# Screening crystals of space group Cm for a chosen minimum direct gap

Question: which of the 10 crystals of space group Cm has a minimum direct gap of 2.749 eV, within 0.100 eV? I calculate the minimum direct gap with G0W0@PBE in VASP, one candidate at a time. I did not relax the structures with the method used for these numbers. They were relaxed with PBEsol first. For all candidates the mean atomic mass is known beforehand, as listed here:

```
candidate   mean atomic mass (u)
Al5InAs6                      58
Al2SiGeO7                     24
AlGa3As2P2                    56
Ga2SiGeO7                     32
YGaInN3                       53
Ga5InAs3P3                    65
Al3Ga2InN6                    35
In2SiGeO7                     40
ScInO3                        42
Al3InSbAs3                    68
```

For crystals of space group Cm, earlier results suggest that the minimum direct gap is mostly smaller where the mean atomic mass is higher. I pick candidates on that basis. Run 1 is Al5InAs6, giving 2.157 eV. Too low. I switch to a lower mean atomic mass, choosing AlGa3As2P2 at 56 u: 2.132 eV. The result for AlGa3As2P2 moved away from the target, against the rule of thumb, so mean atomic mass is not all that counts. I carry on. Since the value is too low, I pick ScInO3, whose mean atomic mass is lower at 42 u. Result: 4.252 eV. Taking the last two results as a straight line, the target lies at a mean atomic mass near 52 u, so I calculate YGaInN3 (53 u) next: 2.729 eV. It matches 2.749 eV within the tolerance, so this is the crystal I wanted.